There are 14 crystals that contain nitrogen to choose from. The aim is a basal-plane phonon-limited hole mobility at 300 K of 87 cm²/(V s), within 9 cm²/(V s). Candidates are calculated one after the other with PBEsol in Quantum ESPRESSO. The mobility also draws on other calculations: HSE06 bands from VASP, and GGA electron–phonon couplings from Quantum ESPRESSO.

The following table lists the effective hole mass of the candidates. Each value is taken from earlier calculations.

| candidate | structure | hole mass (mₑ) |
|---|---|---|
| InBN2 | P-4m2 | 0.30 |
| Sc2AlInN4 | R3m | 0.61 |
| ZnSiN2 | R3m | 0.58 |
| Sc2AlN3 | P-3m1 | 0.43 |
| Al2GaInN4 | R3m | 0.53 |
| YScN2 | P3m1 | 0.44 |
| GaBPN | P3m1 | 0.39 |
| ScInN2 | P3m1 | 0.40 |
| Al2GaN3 | P3m1 | 0.72 |
| AlBPN | P3m1 | 0.39 |
| CdGeN2 | R-3m | 0.59 |
| NaSbN2 | R-3m | 1.74 |
| B2PN | I-42d | 0.82 |
| ScAlGaN3 | P3m1 | 0.68 |

For crystals that contain nitrogen, earlier results link effective hole mass and basal-plane phonon-limited hole mobility at 300 K. When the effective hole mass is larger, the basal-plane phonon-limited hole mobility at 300 K is mostly lower. This guides the search.

First, ZnSiN2 is calculated. Its basal-plane phonon-limited hole mobility at 300 K is 70 cm²/(V s). This is below the target. A smaller effective hole mass should help. Al2GaInN4 has an effective hole mass of 0.53 mₑ, and its result is 35 cm²/(V s). With Al2GaInN4, the value moved the wrong way. The rule of thumb does not hold here. The effective hole mass alone does not decide the result. We continue. Since the result is too low, the next candidate has a smaller effective hole mass. It is InBN2, whose effective hole mass is 0.30 mₑ. The calculation gives 87 cm²/(V s). The value meets the target of 87 cm²/(V s). The search ends with this crystal.